The question here is which of 12 crystals of four elements has a band gap of 2.689 eV, to within 0.100 eV. I calculated the band gap of the candidates one after another with PBEsol0, using VASP. The crystal structures were relaxed beforehand with PBE+D3(BJ).

The following table lists the mean atomic mass, already known for every candidate.

| candidate | structure | mean atomic mass (u) |
|---|---|---|
| CuSbBr2F2 | Pmn2_1 | 64 |
| TiCdCl2O2 | Pmm2 | 44 |
| ScCuBr2Cl2 | Cm | 57 |
| AlCuBr2Cl2 | Cm | 54 |
| CaTiCl2O2 | Pmm2 | 32 |
| LaY3Ge2I4 | Pm | 106 |
| CuSbCl2F2 | Pmn2_1 | 49 |
| WMoTe2Se2 | P-6m2 | 115 |
| In4TeSe2S | P3m1 | 97 |
| TiHgCl2O2 | Pmm2 | 59 |
| La3YGe2I4 | Pm | 116 |
| GaCuBr2Cl2 | Cm | 61 |

The choice of candidates was guided by earlier results for crystals of four elements, in which a higher mean atomic mass was mostly accompanied by a smaller band gap. The first candidate was In4TeSe2S, for which I obtained a band gap of 1.522 eV. The result lies below the target, which calls for a lower mean atomic mass. I took CuSbBr2F2, at 64 u, and its calculation gave 2.726 eV. The crystal thus meets the criterion, and the search was complete after two runs.